Task: find the pressure at which the lattice thermal conductivity at 300 K of GaAlN2 (P4/mmm) reaches 46.1 W/(m K), within 1.0 W/(m K). Calculations with PET-OMat-S in UPET 0.3.1 answer this. Runs are possible only at 0, 5, 10 and 20 GPa.

At 0 GPa, the first result is 18.2 W/(m K).
Already at an end of the range, the first run gave a value that is too low. That leaves settings on one side only. Next is 5 GPa, which gives 25.1 W/(m K).
The last two results, joined by a straight line, point to about 20.2 GPa. At 20 GPa, the closest setting, the value is 46.0 W/(m K).
That is within the tolerance of the target, so the search ends.

All runs described above are listed below in the order they were made.

| pressure (GPa) | lattice thermal conductivity at 300 K (W/(m K)) |
|---|---|
| 0 | 18.2 |
| 5 | 25.1 |
| 20 | 46.0 |